Which of 11 crystals with the rock-salt structure has a density of 13.23 g/cm³, to within 0.30 g/cm³? We calculate the density for one candidate at a time, using PBE in VASP. For each candidate we already know the mean atomic mass, as shown in the following table.

```
candidate  mean atomic mass (u)
NbC                       52.46
NaY                       55.95
LaSe                     108.94
CdTe                     120.00
HfTa                     179.72
PdBi                     157.70
CuI                       95.22
CsHf                     155.70
VSi                       39.51
TmS                      100.50
LaAs                     106.92
```

For crystals with the rock-salt structure, earlier results indicate that mean atomic mass and density mostly rise together: those with a higher mean atomic mass tend to have a higher density. We let this steer the search. The search opens with LaSe, whose density is 6.37 g/cm³. The value lies below the target, so the next candidate should have a higher mean atomic mass. We take HfTa, with 179.72 u, and obtain 13.24 g/cm³. The result meets the condition, so this is the crystal sought, found after two runs.